Finding a given longitudinal speed of sound among crystals that contain yttrium

Task: find which of 16 crystals that contain yttrium has a longitudinal speed of sound of 6.246 km/s, within 0.100 km/s. Longitudinal speed of sound calculated one candidate at a time with SevenNet-l3i5 in SevenNet. Known values of volume per atom from previous calculations, per candidate:

| candidate | volume per atom (Å³) |
|---|---|
| YAl2GaN4 (P2/m) | 10.3 |
| YGaO3 (R3c) | 11.8 |
| YTaCu8Ag2 (R3m) | 14.3 |
| YMg4NbO8 (I-4) | 14.7 |
| YScTi2O7 (C2) | 14.2 |
| LuYGe2O7 (C2) | 14.1 |
| La5YO9 (P3m1) | 16.2 |
| YTaO4 (Cmmm) | 13.7 |
| NaLiY2S4 (Cm) | 21.7 |
| LaYAl2O6 (Fm-3m) | 10.7 |
| YAlO3 (P3m1) | 12.6 |
| YGaCu2O4 (Imm2) | 13.5 |
| YAlGa2O6 (R3) | 10.8 |
| Y6Al2O (Fm-3m) | 24.3 |
| LuYF6 (P2/m) | 14.5 |
| YScInN3 (P3m1) | 13.1 |

Among crystals that contain yttrium, those with a larger volume per atom have mostly had a lower longitudinal speed of sound in earlier results, so the search uses volume per atom as a guide.

Began with YMg4NbO8, which gives 5.952 km/s.

Below target, so smaller volume per atom next: YTaO4, volume per atom 13.7 Å³, gives 6.296 km/s.

Accepted as the crystal looked for. Total: two runs.